Which of 14 crystals that contain zirconium has a bulk modulus of 45.37 GPa, within 0.70 GPa? The bulk modulus is calculated with rVV10 in the unnamed code, one candidate at a time.

Here is the volume per atom for each candidate, taken from earlier calculations.

```
candidate	volume per atom (Å³)
ZrSe2 (I4_1/amd)	27.0
ZrSeS (P6_3mc)	24.8
ZrHf2Se4S2 (Cm)	24.9
Zr3TiTe8 (R-3m)	31.5
ZrTeSe (P-3m1)	28.7
ZrTaSn2Se8 (P2/m)	26.5
ZrCu2Cl6 (R-3)	23.2
ZrHfTi2S8 (P-1)	21.3
ZrSeS (Cm)	24.6
ZrSn3Se8 (P-3m1)	26.8
ZrSnSeS3 (P3m1)	24.3
ZrN (rock salt)	12.4
Zr3Te5Se (R3)	30.6
ZrPdS4 (P2/m)	20.9
```

Among crystals that contain zirconium, a larger volume per atom has mostly gone with a lower bulk modulus in earlier results. That is used here to pick candidates. For the first candidate, ZrN, the calculated bulk modulus is 241.72 GPa. The result is above the target. Moving to a larger volume per atom, we try ZrTeSe (28.7 Å³), which gives 31.84 GPa. A linear estimate from the last two results points to a volume per atom of about 27.6 Å³. The closest remaining candidate is ZrSe2 (27.0 Å³), which gives 45.39 GPa. This crystal fits the target, and the search ends here.